A density of 6.49 g/cm³, within 0.20 g/cm³, is to be found among 12 crystals that contain nickel. Calculations with PBEsol in VASP 6.6.1 are carried out for one candidate at a time. The following table gives the mean atomic mass of the candidates, which is available before any calculation is made.

| candidate | mean atomic mass (u) |
|---|---|
| CoNiPd (P-3m1) | 74.7 |
| Co2Ni2SiGe3 (Pm) | 60.2 |
| AlNi2Cu (Pmm2) | 52.0 |
| AlNi4As3 (P-3m1) | 60.8 |
| FeCo2Ni (I4/mmm) | 58.1 |
| YNi2P2 (I4/mmm) | 53.6 |
| Al3Ni2Ag (P2/m) | 51.0 |
| Al4Ni2Rh (R-3m) | 46.9 |
| La2Zn3Ni4Ge3 (P6/mmm) | 77.2 |
| TaNi6W (P-6m2) | 89.6 |
| Ni2Cu2Ru (I4/mmm) | 69.1 |
| Ni2Mo2SiGe3 (Pm) | 69.4 |

Among crystals that contain nickel, earlier results indicate that the density is mostly higher where the mean atomic mass is higher. The candidates are selected with this in mind.

A value of 9.12 g/cm³ results for FeCo2Ni, the first candidate.

Since the value exceeds the target, a candidate with a lower mean atomic mass is chosen, namely Al3Ni2Ag (51.0 u). The calculation yields 6.37 g/cm³.

This crystal is therefore the one that was sought, and the search ends.